## Step by step: screening crystals of four elements for their elastic constant C12

Here we search 11 crystals of four elements for one with an elastic constant C12 of 124.97 GPa, with a tolerance of 4.00 GPa. Each step is a PET-OMat-S calculation in UPET for a single candidate.

Before we start, it helps to look at the volume per atom of each candidate, which is known from earlier calculations.

\begin{tabular}{lrr}
\hline
candidate & structure & volume per atom (Å³) \\
\hline
CoPtRu2Si8 & R3m & 14.9 \\
NaYBr2Cl2 & R3m & 28.7 \\
Cu2SnAsP & P4mm & 20.0 \\
Hg5TeSe2S2 & R3m & 30.4 \\
CuGeTeS & R3m & 20.0 \\
Ta3Co2NiSi3 & P3m1 & 15.2 \\
HfTaVC3 & P-3m1 & 10.9 \\
BaLa3As3S & P-6m2 & 35.2 \\
GaIn4Sb4As & R-3m & 26.9 \\
CrMoCN & P3m1 & 9.4 \\
LaAlFe2O6 & R3 & 11.5 \\
\hline
\end{tabular}

Among crystals of four elements, earlier results show that the elastic constant C12 is mostly lower when the volume per atom is larger. This guides our choice of candidate.

The first candidate is Ta3Co2NiSi3, and its elastic constant C12 comes out as 109.26 GPa. We are below the target, so we go to LaAlFe2O6, whose volume per atom of 11.5 Å³ is smaller. This gives 122.79 GPa. This is within the tolerance of the target, so this crystal is the one we were looking for.